Finding the pressure that gives Lu (hcp) a chosen basal-plane Drude plasma energy

Here we search for one setting. What pressure brings the basal-plane Drude plasma energy of Lu (hcp) to 3.73 eV? We accept any result within 0.03 eV. The runs use GPAW with PBEsol. The answer must come from the settings we can actually run. Those are 0, 2, 4 and 8 GPa, and only those.

We begin with a run at 8 GPa. It returns 4.31 eV.

The first run sat at the edge of the available settings. Its result was too high, so every remaining candidate lies on one side. We try 4 GPa and get 4.02 eV.

Fit a straight line to the last two points. The target falls at roughly 0.0 GPa. So we run at 0 GPa, the nearest setting. We get 3.71 eV.

That meets the tolerance. No further runs are needed.